For Ge3SnO8 (Cmmm), we look for the strain along [010] under uniaxial stress that brings the minimum direct gap to 1.12 eV, allowing a tolerance of 0.01 eV. Each run is a calculation with PBE+D3 in VASP 6.6.1. The crystal structures were relaxed beforehand with PBEsol. We should keep in mind that runs can only be made at the following settings: -2.4, -1.2, 0, +1.2 and +2.4 %.

At −1.2 %, the starting point, the result is 1.28 eV. We are too high, but one run does not show which direction lowers the value. A second run at 0 % gives 1.22 eV. If we draw a straight line through the last two points, it meets the target near +2.0 %. We take +2.4 %, the closest setting we have, and obtain 1.12 eV. The result is close enough to the target of 1.12 eV, and no further runs are needed.